## AlGaBAs3 (P3m1): biaxial strain in the (11-20) plane required for a target mean nearest-neighbour distance

The question is at which biaxial strain in the (11-20) plane the mean nearest-neighbour distance of AlGaBAs3 (P3m1) reaches 2.302 Å, within 0.001 Å. Calculations with PET-OMat-S in UPET answer it. Calculations are available only at 0, +1, +2 and +3 %.

The first run, at 0 %, gives 2.288 Å.

The result is too low, and because stretching a crystal usually moves its atoms apart, the search moves to +2 %, where the value is 2.302 Å.

The result meets the target of 2.302 Å within the tolerance, so the search stops here.